Using VASP 6.6.1 and PBEsol, we search for the biaxial strain in the (010) plane at which La4AlCuO8 (C2/m) reaches a volume per atom of 13.539 Å³ within 0.040 Å³. Calculations are available only at the following settings: -2.4, -1.2, 0, +1.2 and +2.4 %.

The first run, at 0 %, gives 13.352 Å³. Recall that stretching a crystal usually gives it more volume. The value so far being too low, the next run takes +1.2 %, and the result is 13.535 Å³. Here the result meets the target within the tolerance, and the search is complete after two runs.